The question was which of 9 crystals of space group Pm came to a minimum direct gap of 3.621 eV, within 0.200 eV. Candidates were calculated one after the other with GLLB-SC in GPAW. Structures used here came from an earlier relaxation with r2SCAN. Before the runs, the mean atomic mass of all candidates was available, as follows.

| candidate | mean atomic mass (u) |
|---|---|
| Ga7BN8 | 38.18 |
| AlGaIn2N4 | 47.80 |
| ZrTi3O8 | 30.23 |
| MgZnCd2Te4 | 103.11 |
| ZnCd3Te4 | 114.13 |
| Ti3GeO8 | 28.69 |
| ZnCdSeS | 72.21 |
| Sn6Pb2Te2Se5S | 113.05 |
| Ga7BP8 | 46.67 |

Guide for the choice: in earlier results for crystals of space group Pm, those with a higher mean atomic mass mostly had a smaller minimum direct gap.

The search began with ZrTi3O8. Result: 5.444 eV.

The last result was above the target. Next was ZnCdSeS, chosen for its higher mean atomic mass of 72.21 u, and it gave 1.896 eV.

Fitting a straight line to the last two results pointed to a mean atomic mass of about 51.80 u. Next was AlGaIn2N4, with 47.80 u, the nearest available. Result: 1.572 eV.

The run on AlGaIn2N4 did not follow the rule of thumb and took the result away from the target. Other factors besides the mean atomic mass were at work. The search went on. Result too low. Moved to a lower mean atomic mass with Ga7BN8 (38.18 u): 3.591 eV.

The run on Ga7BN8 gave 3.591 eV, which met the target of 3.621 eV. Search complete after four runs.